Target lattice parameter a for WP2 (Cmc2_1) through adjustment of the share of P replaced by C

This section describes a search: at which share of P replaced by C does the lattice parameter a of WP2 (Cmc2_1) come to 3.1687 Å, within 0.0020 Å? The calculations were done with PET-OMat-S, using UPET. Only the settings 0, 4.17, 6.25 and 12.5 % can be computed, and the search is restricted to these values.

Our starting point is 12.5 %, which gives 3.1443 Å. Since the first run, at the very edge of the range, fell short of the target, the search could only move one way. The run at 6.25 % followed and returned 3.1635 Å. Following a straight line through the last two runs leads to roughly 4.6 %. The closest available setting, 4.17 %, yields 3.1698 Å. Since this is within the tolerance, we stop here.